The task is to find the thickness of a film with (10-10) faces that gives CdTe (P3_121) a band gap of 0.57 eV, to within 0.01 eV. The band gap is calculated with PBEsol in the unnamed plane-wave code. The available runs are limited to 5.2, 9.1, 13.1 and 17 Å.

A first calculation at 17 Å gives 0.53 eV.

With the first run at the edge of the range and its value too low, one side of the range is closed. The next run is at 13.1 Å. Its value is 0.57 eV. The result falls within the tolerance around the target. The search is complete after two runs.